The question was which of 11 crystals that contain silicon has an effective electron mass of 0.41 mₑ, within 0.02 mₑ. We calculated the effective electron mass for one candidate at a time with PBEsol in GPAW. From earlier calculations we had the following values of band gap for the candidates.

| candidate | structure | band gap (eV) |
|---|---|---|
| ZrSiO4 | F-43m | 5.0 |
| Si7SnC8 | P3m1 | 0.7 |
| Si2CSO | Cc | 2.6 |
| Si2GeSnO8 | Immm | 2.4 |
| ZrSiGeSnO8 | P1 | 3.3 |
| ZrHfSi2Ge4O16 | C2/m | 1.7 |
| SiGe2SnO8 | P-1 | 1.8 |
| Zr3SiO8 | P2/m | 2.6 |
| SiCO4 | P6_3mc | 5.8 |
| Si4Ge3Sn | Pmm2 | 0.3 |
| SiSnS4 | I-4 | 2.1 |

Earlier results had shown that, for crystals that contain silicon, the band gap and effective electron mass mostly rise together, a larger band gap going with a larger effective electron mass. This informed the choice.

For Si4Ge3Sn, the first candidate, the result was 0.27 mₑ. The result fell short of the target, so we went to ZrHfSi2Ge4O16, whose band gap of 1.7 eV is larger. It gave 0.40 mₑ. So this was the crystal in question, found after two runs.